Which of these 10 films that contain strontium has an ionisation energy of 7.8 eV, within 0.1 eV? I calculated the ionisation energy with PBEsol in GPAW, one candidate at a time.

From earlier calculations I have the band gap for every candidate:

| candidate | crystal structure | film | band gap (eV) |
|---|---|---|---|
| SrCu2SiS4(100) | I-42m | 15.3 Å | 1.410 |
| SrCd2SbP(11-20) | P3m1 | 4.5 Å | 1.089 |
| Sr2CuO3(010) | Immm | 7.8 Å | 0.642 |
| SrHfO3(100) | I4/mcm | 5.7 Å | 3.678 |
| SrSO3(010) | P2_1/m | 13.1 Å | 3.839 |
| BaSrO4(100) | Pmn2_1 | 7.6 Å | 2.443 |
| SrTiO3(100) | I4/mcm | 11.0 Å | 2.523 |
| SrCaF4(101) | P4/mmm | 12.9 Å | 6.505 |
| SrAgSF(100) | P4/nmm | 8.1 Å | 0.946 |
| BaSrBiCl(110) | P4/mmm | 9.9 Å | 0.325 |

Earlier results for films that contain strontium show that those with a larger band gap mostly have a higher ionisation energy. I used this to guide the choice.

I began with SrHfO3(100) and got 5.3 eV. To bring the value up I chose SrCaF4(101), with a larger band gap (6.505 eV). It gives 7.8 eV. Done: SrCaF4(101) gives 7.8 eV, which is within tolerance, after two runs in total.